This search covers 9 crystals that contain zinc. The goal is a band gap of 0.671 eV within 0.060 eV, and we calculate candidates one at a time using rev-vdW-DF2 in CP2K.

The table below lists the formation energy for each candidate, taken from earlier calculations.

| candidate | structure | formation energy (eV/atom) |
|---|---|---|
| Mg3Zn | Cu3Au type | 0.00 |
| Mg2Zn3SeS4 | R3m | -1.09 |
| ZnCdAs2S6 | C2 | -0.33 |
| Zn4SnTe4Se | R3m | -0.25 |
| Zn3WN4 | Pmn2_1 | -0.43 |
| Zn3SnS4 | P4/mmm | -0.58 |
| ZnSiN2 | P-6m2 | 0.33 |
| Li2Zn | R3m | -0.05 |
| Zn3Cd2SeS4 | R3m | -0.78 |

In earlier results for crystals that contain zinc, the ones whose formation energy is higher mostly have a band gap that is smaller, so the formation energy is a useful guide here.

1. First up is Mg2Zn3SeS4, with a band gap of 1.437 eV.
2. The value lies above the target, and Zn3SnS4, whose formation energy of -0.58 eV/atom is higher, is tried next. The result is 0.000 eV.
3. Following a straight line through the two latest results, we aim for a formation energy of about -0.82 eV/atom. That points to Zn3Cd2SeS4 (-0.78 eV/atom), which gives 0.943 eV.

The search stops here without a match. Going by the results so far and the rule that guided the search, the crystal we are after should have a formation energy between -0.78 eV/atom and -0.58 eV/atom, but none of the candidates not yet tried falls in that range. The closest result came from Zn3Cd2SeS4, at 0.943 eV. This took three runs in total.